Selecting from crystals that contain niobium by maximum zone-centre phonon frequency without LO shift

Target: a maximum zone-centre phonon frequency without LO shift of 710 cm⁻¹ ± 20 cm⁻¹, sought among 16 crystals that contain niobium. Each candidate is a separate PET-MAD-S 1.6 calculation in UPET. Earlier calculations give the following values of mean nearest-neighbour distance for the candidates:

| candidate | mean nearest-neighbour distance (Å) |
|---|---|
| ZrTiNb2N4 (C2/m) | 2.17 |
| Ta2NbRu3 (P4/mmm) | 2.70 |
| NbPtRu2 (Heusler) | 2.69 |
| Hf2Nb3CN4 (Cm) | 2.19 |
| TaNbAsP (Pc) | 2.56 |
| Hf2TaNbSi4 (Pmmm) | 2.64 |
| Ti2NbN3 (C2/m) | 2.12 |
| Ta2Nb2Mo2C3 (C2/m) | 2.15 |
| TiNbRu2O8 (P2/m) | 1.97 |
| Nb2Mo3N5 (P-6m2) | 2.20 |
| TaNbRe2 (P2/m) | 2.74 |
| Nb3CN2 (C2/m) | 2.19 |
| TaNbRu6 (P4/mmm) | 2.74 |
| TaNb3Sb4 (Pmm2) | 2.80 |
| Ta2NbWSe8 (P2/m) | 2.55 |
| NbAu3 (P4/mmm) | 2.89 |

For crystals that contain niobium, earlier results link a larger mean nearest-neighbour distance to a lower maximum zone-centre phonon frequency without LO shift in most cases, so candidates were chosen with this in mind.

Ta2Nb2Mo2C3 is calculated first and gives 653 cm⁻¹. The value is below the target, so Ti2NbN3 is chosen for its smaller mean nearest-neighbour distance of 2.12 Å. Its result is 603 cm⁻¹. Against expectation, Ti2NbN3 took the result away from the target. Clearly more than mean nearest-neighbour distance is involved. The search proceeds with the remaining candidates. To bring the value up, a candidate with a smaller mean nearest-neighbour distance is needed. TiNbRu2O8, whose mean nearest-neighbour distance is 1.97 Å, gives 713 cm⁻¹. That matches 710 cm⁻¹ closely enough, so the search stops after three runs.